Among 10 crystals of space group I-4m2, I searched for one with a linear thermal expansion coefficient at 300 K within 0.08 ×10⁻⁶/K of 5.99 ×10⁻⁶/K, calculating the candidates one at a time with PBEsol in VASP 6.6.1.

The following table shows, for every candidate, the Debye temperature known from earlier calculations.

<table>
<tr><th>candidate</th><th>elastic Debye temperature (K)</th></tr>
<tr><td>Al2InP2N</td><td>432.9</td></tr>
<tr><td>AlGa2P2N</td><td>486.7</td></tr>
<tr><td>B3SbAs2</td><td>584.8</td></tr>
<tr><td>Ga2InAs3</td><td>290.8</td></tr>
<tr><td>AlB2As3</td><td>523.5</td></tr>
<tr><td>Al3SbAs2</td><td>339.0</td></tr>
<tr><td>Ga3SbAs2</td><td>295.8</td></tr>
<tr><td>AlGa2Sb3</td><td>263.2</td></tr>
<tr><td>AlGa2SbAs2</td><td>310.9</td></tr>
<tr><td>Al2GaN3</td><td>776.2</td></tr>
</table>

I relied on a trend seen in earlier results for crystals of space group I-4m2: where the Debye temperature is higher, the linear thermal expansion coefficient at 300 K mostly falls.

A first run for Al3SbAs2 gives 4.01 ×10⁻⁶/K. Too low, so I looked for a lower Debye temperature and took Ga2InAs3 (290.8 K). The result is 5.97 ×10⁻⁶/K. I therefore take this crystal as the answer to the search, after two runs in total.